The question is which of the 10 crystals of three elements reaches a volume per atom of 15.42 Å³ within 0.60 Å³. Each candidate gets its own calculation with r2SCAN in the unnamed code. For all candidates the mean atomic mass is known in advance.

```
candidate	mean atomic mass (u)
NbAl6W (Cmmm)	54.8
CuPd3Sn4 (P-3m1)	107.2
Ti2AlRu (P4/mmm)	55.9
GeSn4C3 (P-4m2)	72.9
ZrTiC2 (I4_1/amd)	40.8
GaInAs2 (P3m1)	83.6
TaVO5 (Pm)	44.6
TaVS5 (Cmmm)	56.0
YHO2 (Pmn2_1)	30.5
Cu2GeO3 (Imm2)	41.3
```

In crystals of three elements, mean atomic mass and volume per atom mostly rise together, according to earlier results. So a higher mean atomic mass points to a larger volume per atom. This guides the choice.

The search starts with TaVS5. The result is 31.60 Å³. That is too high. The next candidate has a lower mean atomic mass. It is YHO2, at 30.5 u, and it gives 11.57 Å³. A straight line through the last two results reaches the target at a mean atomic mass near 35.4 u. The closest candidate still left is ZrTiC2 (40.8 u), which gives 11.68 Å³. The result is below the target, so a crystal with a higher mean atomic mass comes next. This is NbAl6W, with 54.8 u. Its result is 15.28 Å³. This crystal meets the target of 15.42 Å³. The search stops here.